The question now is at which share of Ga replaced by In the lattice parameter a of AlGa4AsP4 (Cm) reaches 12.8953 Å, to within 0.0400 Å. I answer it with r2SCAN calculations in VASP. Runs are possible at 0, 25, 50, 75 and 100 %, and at no other settings.

I begin at 25 %, which gives 13.0729 Å. Too high, then. I do not yet know which way to move, so I try 50 %, which gives 13.3014 Å. The linear estimate from the last two runs is about 6 %. The nearest setting I can use is 0 %, and there I obtain 12.8886 Å. That meets the target 12.8953 Å within the tolerance, and I stop.